Our goal is a volume per atom of 14.27 Å³ for NiPdSiGe (Pm), within 0.03 Å³, and the setting we can change is the biaxial strain in the (001) plane. We find it by running PBEsol calculations in VASP 6.6.1. Only the following settings are open to us for calculations: 0, +1.5, +3 and +4.5 %. Any answer must come from one of these.

As a starting point we choose 0 %, and the calculation gives 13.91 Å³. The value so far is too low. We know that stretching a crystal usually gives it more volume, so the next setting should lie on the side this points to. We try +1.5 %, which gives 14.10 Å³. A straight line through the last two runs reaches the target at about +2.8 %. The nearest setting available is +3 %, and it gives 14.28 Å³. We have reached 14.27 Å³ within the tolerance, and the search ends here.